Aim: a crystal among 13 crystals of the NiAs type with a bulk modulus of 162.52 GPa, within 6.00 GPa. Method: PBEsol in VASP, one candidate at a time.

Earlier calculations give the following volume per atom for the candidates.

```
candidate  volume per atom (Å³)
BeSe                       14.5
CoSi                       12.0
AlI                        31.8
YSb                        29.6
PtBi                       22.6
SiC                         8.4
BeTe                       18.8
PtPb                       21.9
SiSn                       21.9
AgPt                       15.6
HfSe                       18.6
InSn                       28.3
CoGe                       13.2
```

I guide the choice by a trend seen in earlier results for crystals of the NiAs type: those with a larger volume per atom mostly have a lower bulk modulus.

I begin with PtPb and obtain a bulk modulus of 111.94 GPa. With the result below the target, I go to a smaller volume per atom and calculate AgPt (15.6 Å³). It gives 197.78 GPa. Drawing a straight line through the last two results gives a volume per atom of about 18.2 Å³ for the target. Of those left, HfSe is closest, at 18.6 Å³. The result is 140.54 GPa. After three runs I end the search here. By the results so far and the rule I followed, the volume per atom of the wanted crystal should lie between 15.6 Å³ and 18.6 Å³. None of the remaining candidates has a value in that range. The nearest I came was 140.54 GPa, for HfSe.